The task: among 13 crystals of four elements, find one with a shear modulus of 96.98 GPa, within 4.00 GPa. Each candidate takes a PBEsol calculation in VASP 6.6.1, run one after another. Each candidate's mean nearest-neighbour distance is known from earlier calculations and is shown below.

```
candidate            mean nearest-neighbour distance (Å)
Li2AlGaTe4 (I-4)                                  2.6507
NaScTi2O6 (Fm-3m)                                 2.0588
Na2LiCo3O6 (C2/m)                                 1.9923
CaMg2BiAs (P3m1)                                  2.8160
Mg3Cd3Te5Se (P3m1)                                2.7435
Na4SrSe2I2 (P4/mmm)                               2.9191
Sr4TiSnO8 (C2/m)                                  2.1084
Y2ScAlN4 (R3m)                                    2.2682
CaAlSiH (P3m1)                                    2.0903
HfTaAlC (P-6m2)                                   2.3754
MgHgTeSe (P3m1)                                   2.6503
BaMg2SbAs (C2/m)                                  2.8740
AlGa2InSb4 (R3m)                                  2.6723
```

Earlier results show a rule for crystals of four elements: if the mean nearest-neighbour distance is larger, the shear modulus is mostly lower. The choice follows this rule. The calculation for Mg3Cd3Te5Se, the first candidate, gives 12.43 GPa. This lies below the target. A crystal with a smaller mean nearest-neighbour distance comes next, namely NaScTi2O6 (2.0588 Å), and the result is 96.66 GPa. That is close enough to the target of 96.98 GPa, so this crystal is the answer.